Here the task is to find, among 9 crystals of space group R32, a crystal with a band gap of 2.292 eV, within 0.090 eV. The band gap is calculated in Quantum ESPRESSO 7.5 with PBEsol, candidate by candidate.

Earlier calculations give the formation energy of each candidate, as listed below.

| candidate | formation energy (eV/atom) |
|---|---|
| VW2N3 | -0.748 |
| Ca6Ti2CoNiO12 | -2.671 |
| BaAl2SnO6 | -2.419 |
| Ru5Mo3 | 0.134 |
| CaSc2ZrO6 | -3.349 |
| Na2NbAsO6 | -1.597 |
| RbLiTa2O6 | -2.644 |
| LiTa2AgO6 | -2.380 |
| PtRh5B6 | -0.355 |

For crystals of space group R32, previous results indicate that the band gap is mostly smaller where the formation energy is higher. The search uses this to select candidates. The calculation for the first candidate, PtRh5B6, yields 0.000 eV. This is too low, so a crystal with a lower formation energy comes next: RbLiTa2O6, with a formation energy of -2.644 eV/atom. It gives 2.342 eV. It is thus the crystal that was looked for.